**The biaxial strain in the (111) plane required for a chosen volume per atom in Sn (diamond)**

The problem is to find the biaxial strain in the (111) plane at which the volume per atom of Sn (diamond) reaches 35.64 Å³, within 0.08 Å³. Calculations with r2SCAN in GPAW 26.7.0 are used to answer it. Runs may be carried out at -1, 0, +1 and +2 %, and at no other settings.

The calculation at 0 %, our starting point, gives 35.17 Å³. We know from physics that stretching a crystal usually gives it more volume. With the present value too low, the appropriate next setting is +2 %, and the calculation there gives 36.20 Å³. A straight line through the last two runs reaches the target at about +0.9 %. The nearest available setting is +1 %, which gives 35.68 Å³. This value is close enough to 35.64 Å³, and the search is complete after three runs.

All of the runs described so far are summarised below in the order of their execution.

```
strain (%)  volume per atom (Å³)
0                          35.17
2                          36.20
1                          35.68
```